Using VASP and PBE, we search for the strain along [0001] under uniaxial stress at which RuBiO3 (R3c) reaches a density of 9.664 g/cm³ within 0.008 g/cm³. Calculations are available only at the following settings: -1.5, -0.75, 0, +0.75 and +1.5 %.

The first run, at 0 %, gives 9.627 g/cm³. Physics tells us that stretching a crystal usually lowers its density. With the current value too low, the search moves to -0.75 %, which gives 9.667 g/cm³. We have reached the target of 9.664 g/cm³ within the tolerance, so we stop. Between the runs, an interpolation puts exactly 9.664 g/cm³ at roughly -0.694 %.